# Adjustment of biaxial strain in the (001) plane to obtain a given minimum direct gap in BaSnO2 (P4mm)

For BaSnO2 (P4mm), the biaxial strain in the (001) plane is sought at which the minimum direct gap equals 1.632 eV, with a tolerance of 0.007 eV. The values are obtained from calculations with r2SCAN in VASP. Results can be obtained at -2.25, -1.5, -0.75 and 0 %, and at no other settings.

The starting point is 0 %, which gives 1.518 eV.
A result below the target at the outermost setting leaves only one direction open for the search. The calculation proceeds to -0.75 %, which gives 1.569 eV.
A linear estimate based on the last two results places the target near -1.68 %. The run is therefore made at -1.5 %, the closest available setting, and yields 1.632 eV.
The value falls within the accepted tolerance, which brings the search to an end after three runs.